Using PBE+D3(BJ) in GPAW, we look for the biaxial strain in the (0001) plane at which ZrSnSe4 (P-3m1) reaches a volume per atom of 24.16 Å³, allowing 0.07 Å³ either way. Runs can only be done at the following settings: -2, -1, 0, +1 and +2 %.

We start at 0 % and get 24.90 Å³. The value so far is too high. Since stretching a crystal usually gives it more volume, the next setting to try is -2 %, and it gives 24.19 Å³. This falls inside the tolerance, so the search is finished.